We search 10 crystals of two elements for a longitudinal speed of sound of 4.560 km/s, within 0.200 km/s, calculating one candidate at a time with r2SCAN in VASP. Each candidate has already had its volume per atom calculated, and these earlier results are summarised below.

```
candidate             volume per atom (Å³)
In2Au (antifluorite)                  23.7
Ni3Au (Cu3Au type)                    12.3
TaW (Cmmm)                            16.8
TaPt5 (C2/m)                          15.6
SrTe (rock salt)                      37.8
MoP (NiAs type)                       14.5
Mg2Si (antifluorite)                  21.1
K2S (antifluorite)                    33.9
CaCd3 (Cu3Au type)                    24.6
GaP (rock salt)                       16.7
```

To decide which candidate to try, we rely on earlier results for crystals of two elements, in which those with a larger volume per atom mostly have a lower longitudinal speed of sound. Beginning with MoP, we find a longitudinal speed of sound of 7.741 km/s. Since the result is above the target, we turn to a crystal with a larger volume per atom, namely K2S (33.9 Å³). It gives 4.289 km/s. Since the result is below the target, we turn to a crystal with a smaller volume per atom, namely CaCd3 (24.6 Å³). It gives 3.161 km/s. The result for CaCd3 moved away from the target, against the rule of thumb, so the volume per atom is not all that counts. The search continues nonetheless. Since the result is below the target, we turn to a crystal with a smaller volume per atom, namely TaW (16.8 Å³). It gives 4.431 km/s. The search is thus finished after four runs, since this crystal is the one we set out to find.